**Screening crystals of space group I-4 for a target maximum zone-centre phonon frequency without LO shift**

The aim is to find, among 11 crystals of space group I-4, one with a maximum zone-centre phonon frequency without LO shift of 390.64 cm⁻¹, to within 30.00 cm⁻¹. The maximum zone-centre phonon frequency without LO shift is calculated with PET-MAD-S 1.6 in UPET, one candidate at a time.

Earlier calculations give the following mean nearest-neighbour distance for each candidate.

<table>
<tr><th>candidate</th><th>mean nearest-neighbour distance (Å)</th></tr>
<tr><td>MgZnSnSe4</td><td>2.492</td></tr>
<tr><td>Hf5SiN8</td><td>1.933</td></tr>
<tr><td>Mg2SiSnN4</td><td>1.885</td></tr>
<tr><td>SiPbO4</td><td>1.702</td></tr>
<tr><td>Si5CN8</td><td>1.644</td></tr>
<tr><td>Tl2CuAgTe4</td><td>2.683</td></tr>
<tr><td>GaAg2BS4</td><td>2.141</td></tr>
<tr><td>Si4PbC5</td><td>1.926</td></tr>
<tr><td>AlGaCu2Te4</td><td>2.595</td></tr>
<tr><td>InCuSn2P4</td><td>2.388</td></tr>
<tr><td>ZnAg2SiS4</td><td>2.271</td></tr>
</table>

For crystals of space group I-4, earlier data link a larger mean nearest-neighbour distance to a lower maximum zone-centre phonon frequency without LO shift in most cases, and this steers the selection. Candidate one is Hf5SiN8: 806.51 cm⁻¹. That is too high. The next candidate has a larger mean nearest-neighbour distance: InCuSn2P4 (2.388 Å), which gives 333.93 cm⁻¹. A straight line through the last two results puts the target at a mean nearest-neighbour distance of about 2.333 Å. Of those left, ZnAg2SiS4 comes nearest (2.271 Å) and gives 473.30 cm⁻¹. Search closed without a match. On the results so far and the rule guiding the search, the wanted crystal should have a mean nearest-neighbour distance between 2.271 Å and 2.388 Å, but none of the untried candidates falls within that range. The nearest result was that of InCuSn2P4, at 333.93 cm⁻¹.